# How biaxial strain in the (010) plane controls the volume per atom of Mg3Zn5O8 (Imm2)

At what biaxial strain in the (010) plane does the volume per atom of Mg3Zn5O8 (Imm2) reach 12.61 Å³, within 0.01 Å³? Calculations with CHGNet 0.3.0+D3(BJ) in the chgnet package answer this. We may pick from -0.75, 0, +0.75 and +1.5 %. No other setting can be run.

We start at 0 %. The result is 12.54 Å³.
Our value is too low. Because stretching a crystal usually gives it more volume, the search moves toward +0.75 %. That run gives 12.62 Å³.
This is within the tolerance. The search ends.
For exactly 12.61 Å³, interpolation between runs gives about +0.656 %.